PBE calculations in the unnamed code are run on 8 nitrogen-doped crystals, one at a time, until one shows a gap between filled and empty levels of 0.79 eV within 0.03 eV. From earlier calculations, the candidates have the following changes in volume per atom:

```
candidate	crystal structure	defect	change in volume (%)
LaHf2AgO6	Pmn2_1	N-doped, cell of 40 atoms	0.417
ZrHfSi2O8	I-4	N-doped, cell of 24 atoms	0.828
Mg4ZnO5	R-3m	N-doped, cell of 40 atoms	0.362
LaPO4	I4_1/amd	N-doped, cell of 36 atoms	0.610
SrSnO3	Imma	N-doped, cell of 40 atoms	0.735
YInO3	R32	N-doped, cell of 30 atoms	0.863
Mg4ZnHgSe2S4	Cm	N-doped, cell of 24 atoms	-4.717
Ag2S	Cmcm	N-doped, cell of 24 atoms	-3.608
```

The choice follows a trend from earlier results for nitrogen-doped crystals: where the change in volume per atom is larger, the gap between filled and empty levels is mostly larger as well.

The first candidate is N-doped Mg4ZnHgSe2S4, with a gap between filled and empty levels of 0.00 eV. To raise the value, the next choice has a larger change in volume per atom: N-doped Mg4ZnO5, with 0.362 %, giving 0.00 eV. Since the value falls short of the target, we pick N-doped ZrHfSi2O8, with a larger change in volume per atom of 0.828 %. Its result is 1.01 eV. A linear estimate from the last two results places the target near a change in volume per atom of 0.726 %. The closest candidate left is N-doped SrSnO3, at 0.735 %, which yields 0.52 eV. The search is complete without a hit. Its guiding rule, applied to the results, places the change in volume per atom of the wanted crystal between 0.735 % and 0.828 %. All untried candidates fall outside this window. The closest value, 1.01 eV, was found for N-doped ZrHfSi2O8.